The aim of this search is to find the biaxial strain in the (001) plane at which the density of KVCuN2 (P-4m2) reaches 4.03 g/cm³, within 0.01 g/cm³. Each run is a PBEsol calculation in VASP 6.6.1. Runs are available only at the following settings: -1.5, -1, -0.5 and 0 %.

At -0.5 %, the first calculation gives 4.06 g/cm³.

So far the value is too high. It is known that stretching a crystal usually lowers its density, and this points to 0 % as the next setting. The run there returns 4.03 g/cm³. This value matches 4.03 g/cm³ within the tolerance, which ends the search.